## Worked solution: a target volume per atom among crystals that contain scandium

I search 11 crystals that contain scandium for a volume per atom of 13.880 Å³, allowing 0.300 Å³. One candidate at a time, I compute the volume per atom with PBE in VASP 6.6.1. For every candidate the mean atomic mass is known beforehand:

| candidate | mean atomic mass (u) |
|---|---|
| Sc2Cr4Ge5 (Ibam) | 60 |
| LaScSi2O7 (C2) | 32 |
| GdSc3O6 (Cm) | 39 |
| CuScO2 (P3m1) | 35 |
| Sc2AlInO6 (R3) | 33 |
| Sc2CrPdSi3 (Pnma) | 48 |
| ScAgF4 (R-3m) | 38 |
| Sc4Se3O3 (P2/m) | 46 |
| ScAlN2 (Cm) | 25 |
| La3ScCo4Te4 (P-43m) | 101 |
| BaSc2B2O7 (R32) | 30 |

In earlier results for crystals that contain scandium, the volume per atom is mostly larger when the mean atomic mass is higher. This tells me which candidate to try. For GdSc3O6, my first candidate, I obtain 14.383 Å³. Too high. I move to a lower mean atomic mass and choose CuScO2 (35 u), which gives 11.973 Å³. Since that falls short, I pick ScAgF4, with the higher mean atomic mass of 38 u. Its result is 13.691 Å³. This is the crystal I was looking for, found after three runs.